Which of these 9 crystals of space group P3m1 that contain nitrogen reaches a band gap of 1.36 eV, to within 0.10 eV? To find out, we run HSE06 calculations in VASP, one crystal after another. Structure relaxation was done in an earlier step, using PBE. To guide the choice, here is the known mean atomic mass of each candidate.

```
candidate  mean atomic mass (u)
AlGa2AsN2                    45
Ga2InB3N6                    31
ScGaInN3                     45
Al4GaBN6                     23
Ga2InN3                      49
RuWN2                        78
Al4InBN6                     26
AlGa2N3                      35
YScBN3                       31
```

For crystals of space group P3m1 that contain nitrogen, earlier calculations suggest that as mean atomic mass rises, band gap tends to fall. The choice of the next candidate follows this trend.

First up is ScGaInN3. The calculation gives a band gap of 2.60 eV. The result is above the target. Next is Ga2InN3, whose mean atomic mass is higher at 49 u, and it comes out at 1.42 eV. This is the crystal we were looking for, and the search ends here.